**Matching the minimum direct gap of Sr2Cl2O (Cmmm) to a goal through the pressure**

We want to find the pressure at which Sr2Cl2O (Cmmm) has a minimum direct gap of 3.875 eV, give or take 0.007 eV. To find it, we run revPBE calculations in SIESTA. The available settings are limited to 0, 1.5, 3 and 6 GPa.

At 0 GPa, the first calculation yields 3.906 eV.

The first run already used a setting at one end of the range, and its result came out too high. That leaves only the settings on one side, so the next run uses 1.5 GPa, which gives 3.875 eV. This is close enough to the target, and no further runs are needed.